## Search among crystals of space group Cm for a crystal with a prescribed density

The aim was to identify, among 13 crystals of space group Cm, a crystal whose density equals 6.76 g/cm³ to within 0.10 g/cm³. Calculations at the r2SCAN level were run with VASP for one candidate at a time.

The table below gives the previously known mean atomic mass of each candidate.

| candidate | mean atomic mass (u) |
|---|---|
| Y3AlGaIn3N8 | 51.25 |
| AlGa4SbAs4 | 72.73 |
| LaSc5Al2O12 | 30.48 |
| Al2InBi2As | 110.28 |
| SiGe8SnC2 | 62.65 |
| Zn2CdHg3Te6 | 134.21 |
| MgZnO2 | 30.42 |
| CrFeCo2N4 | 35.22 |
| Ga4PN3 | 43.99 |
| Al6AsN5 | 25.57 |
| Mg3Zn2Cd4Se9 | 75.78 |
| MnCdSe2 | 81.32 |
| KZrTiBiO6 | 48.32 |

Since, for crystals of space group Cm, a higher mean atomic mass has mostly been accompanied by a higher density in earlier results, candidates are chosen with this in view.

The search was started with LaSc5Al2O12. Its density was found to be 4.32 g/cm³. A result below the target was obtained, so Al2InBi2As was selected, having a higher mean atomic mass of 110.28 u. The calculation gave 5.99 g/cm³. The value falls short of the target. Accordingly, Zn2CdHg3Te6, whose mean atomic mass is higher at 134.21 u, was calculated next and yielded 6.75 g/cm³. This crystal is therefore the one that was sought, and the search is ended.